Tuning the density of TlBr (zinc blende) through the pressure

Which pressure brings the density of TlBr (zinc blende) to 10.6 g/cm³, give or take 0.3 g/cm³? Runs with PBEsol in the unnamed plane-wave code settle it. The available runs cover -2, -1, 0, 1.8, 4.2, 9, 18, 30, 45 and 60 GPa and nothing in between.

We start at 0 GPa and obtain 4.8 g/cm³. It is known that pressure raises the density. With the current value too low, the search moves to 18 GPa and obtains 7.7 g/cm³. A linear estimate based on the last two runs lands at about 36.0 GPa, so the next run uses 30 GPa, the nearest available setting. It gives 8.6 g/cm³. A straight line through the last two runs reaches the target at about 56.7 GPa. The nearest available setting is 60 GPa, which gives 10.5 g/cm³. This result falls inside the tolerance, and the search stops here.